## Screening of point defects in crystals that contain antimony by maximum gap near the Fermi level

Which of 9 point defects in crystals that contain antimony has a maximum gap near the Fermi level of 0.7 eV, within 0.1 eV? The maximum gap near the Fermi level is calculated with PBEsol in VASP, one candidate at a time.

From earlier calculations, the change in volume per atom is available for every candidate. These values are tabulated below.

```
candidate   crystal structure                                                             defect  change in volume (%)
Al5InSb6                 C222                                         Zn-doped, cell of 24 atoms                −0.672
Al4BSbAs4                  Cm                                         Ge-doped, cell of 30 atoms                 0.202
TiCoSb                    R3m  Ge-doped, −2% biaxial strain in the (111) plane, cell of 24 atoms                −0.598
Al5Sb4As                  R3m                                         Si-doped, cell of 40 atoms                −1.323
AlInSbAs                 Pmm2                                                           12.5% Ge                 0.034
Al6Sb3As2P               P31m                                         Ga-doped, cell of 36 atoms                −0.144
Al3GaSb4                  R3m                                                           8.33% Zn                −0.491
Al2SbAs                   R3m                                          P-doped, cell of 28 atoms                −2.704
Al5GaSb6                   Pm                                         Sn-doped, cell of 24 atoms                 2.226
```

Among point defects in crystals that contain antimony, earlier results indicate that a larger change in volume per atom mostly goes with a smaller maximum gap near the Fermi level. The choice of candidates was guided by this.

First run, Si-doped Al5Sb4As: maximum gap near the Fermi level 0.4 eV.

Below target, hence a candidate with a smaller change in volume per atom: P-doped Al2SbAs (change in volume per atom −2.704 %) gives 0.7 eV.

The result for P-doped Al2SbAs, 0.7 eV, is within tolerance. Two runs were needed.